Target: a mean nearest-neighbour distance of 1.8913 Å for AlGa2N3 (Cmc2_1), within 0.0008 Å, set by strain along [001] under uniaxial stress. Runs use PBEsol in VASP 6.6.1. Settings other than -4.5, -3, -1.5 and 0 % are not available.

The search begins at 0 %, giving 1.9075 Å.

Because stretching a crystal usually moves its atoms apart, a value that is too high calls for a move to -3 %. That setting gives 1.8971 Å.

The last two runs, joined by a straight line, reach the target at about -4.7 %. The run at -4.5 %, the nearest setting, yields 1.8913 Å.

The result is within the tolerance, so the search stops here, after three runs.